# Mean nearest-neighbour distance of HfCdAs2O8 (I-4m2) as a function of biaxial strain in the (001) plane

The aim is to establish the biaxial strain in the (001) plane for which the mean nearest-neighbour distance of HfCdAs2O8 (I-4m2) lies within 0.001 Å of 1.777 Å. To this end, runs at several settings were made with PBEsol in VASP 6.6.1. Only the settings -2.4, -1.6, -0.8 and 0 % are accessible to calculation.

The search begins at 0 %, where the value obtained is 1.793 Å. The next run uses -1.6 % and gives 1.782 Å. This setting was chosen because the value so far was too high, and stretching a crystal usually moves its atoms apart. According to a straight line through the last two points, the target lies at about -2.33 %. Of the available settings, -2.4 % is nearest. It yields 1.777 Å. It agrees with the target of 1.777 Å within the tolerance, which concludes the search.